# Estimated Vickers hardness across crystals that contain aluminium: a screening study

The question is which of 10 crystals that contain aluminium has an estimated Vickers hardness of 4.0 GPa, within 0.1 GPa. The estimated Vickers hardness is calculated for one candidate at a time with GFN1-xTB in tblite 0.8.0.

For each candidate, the volume per atom is already known from earlier calculations:

```
candidate     structure  volume per atom (Å³)
AlInP2            P-4m2                23.749
Al2Ga3As2P3         R3m                22.377
Al5As4P              Cm                21.577
Al2Ga4As3P3          Pm                22.607
Al4GaAs5             Cm                22.100
AlGa3SbAs3           Cm                24.566
Al2In3AsP4           Cm                24.026
AlGaAsP              Pm                22.205
Al2Ga2SbAs2P         P2                23.532
Al2Ga3InP6           Pm                22.536
```

The choice draws on earlier results for crystals that contain aluminium: those with a larger volume per atom mostly show a lower estimated Vickers hardness.

1. Starting with Al4GaAs5, the calculation gives 4.3 GPa.
2. The value lies above the target, so the search turns to a larger volume per atom and takes Al2Ga4As3P3, at 22.607 Å³. This gives 4.9 GPa.
3. The result for Al2Ga4As3P3 moved away from the target, against the rule of thumb, so the volume per atom is not all that counts. The search continues. Since the result is above the target, the next candidate has a larger volume per atom. The choice is AlGa3SbAs3 (24.566 Å³), which gives 4.0 GPa.

Its value matches the target of 4.0 GPa within the tolerance, so the search ends here.